### Finding the pressure that gives Hf2TiMoN4 (P4mm) a chosen volume per atom

The question here is at which pressure the volume per atom of Hf2TiMoN4 (P4mm) reaches 10.668 Å³, to within 0.020 Å³. We answer it with PBE calculations in VASP. The calculations can only be run at the following settings: 0, 3, 6 and 9 GPa.

The first run, at 0 GPa, gives 10.912 Å³. The result so far is too high. Since pressure lowers the volume per atom, the next setting should lie on the side that corrects this, so we ran 3 GPa, which gave 10.791 Å³. A straight line through the last two runs reaches the target at about 6.0 GPa. The nearest available setting is 6 GPa, which gives 10.677 Å³. That is close enough to the target of 10.668 Å³, and no further runs were needed. In total the search took three runs.

All runs mentioned so far appear below, listed in the order they were made.

| pressure (GPa) | volume per atom (Å³) |
|---|---|
| 0 | 10.912 |
| 3 | 10.791 |
| 6 | 10.677 |